The aim is to find the strain along [110] under uniaxial stress at which the Poisson's ratio of InP (zinc blende) reaches 0.288 within 0.001. Each run uses PBEsol in Quantum ESPRESSO 7.5. Only the settings -2.4, -1.2, 0, +1.2 and +2.4 % are available for calculation.

The search starts at −1.2 %, which gives 0.297. The result is above the target. A second run at +1.2 % is needed to find the direction. It gives 0.288. At +1.2 %, the result of 0.288 meets the target. This required two runs.